I wanted to know at which strain along [1-100] under uniaxial stress the mean nearest-neighbour distance of ZnS (wurtzite) reaches 2.3368 Å, within 0.0010 Å. I answered this with calculations using PBE in VASP. I can only run the calculation at the following settings: -3, -1.5, 0, +1.5 and +3 %.

At 0 %, the first run gives 2.3575 Å. The current value is too high. From physics, stretching a crystal usually moves its atoms apart. The next setting is therefore −1.5 %, and there the value is 2.3470 Å. Drawing a straight line through the last two points puts the target at about −3.0 %. At −3 %, the closest available setting, the result is 2.3371 Å. With this result the search is finished, after three runs in total.

The runs described above are listed below in chronological order.

```
strain (%)  mean nearest-neighbour distance (Å)
0                                        2.3575
−1.5                                     2.3470
−3                                       2.3371
```